Screening crystals that contain vanadium for a target degree of spin polarisation near the Fermi level

Among 13 crystals that contain vanadium, one with a degree of spin polarisation near the Fermi level of 18.9 %, within 3.0 %, is sought. Candidates are calculated one at a time with PBE in VASP. Earlier calculations provide the mean nearest-neighbour distance of every candidate, listed below.

| candidate | mean nearest-neighbour distance (Å) |
|---|---|
| VRuSi (P-62m) | 2.4626 |
| VO2 (P3_121) | 1.7799 |
| VFe2Sn (Ama2) | 2.5180 |
| VCo2 (CdI2 type) | 2.4995 |
| VN (zinc blende) | 1.9258 |
| HfVN2 (P-3m1) | 2.1783 |
| TiVO4 (Cmmm) | 1.9367 |
| TaVO4 (Cmmm) | 2.0026 |
| NbVO4 (Cmmm) | 2.0005 |
| VCu2Sn (Ama2) | 2.6002 |
| Sr2ZrVO6 (P4/mmm) | 2.1409 |
| VWO4 (Cmmm) | 1.9665 |
| VWSe4 (Cmmm) | 2.4830 |

Among crystals that contain vanadium, those with a larger mean nearest-neighbour distance have mostly had a lower degree of spin polarisation near the Fermi level in earlier results, and the choice of candidates follows this.

For NbVO4, the first candidate, the degree of spin polarisation near the Fermi level is 82.1 %. Too high, hence a larger mean nearest-neighbour distance. VCo2, at 2.4995 Å, gives 32.0 %. To bring the value down, VCu2Sn with a larger mean nearest-neighbour distance (2.6002 Å) is calculated next: 19.8 %. This crystal meets the target 18.9 % within the tolerance and ends the search after three runs.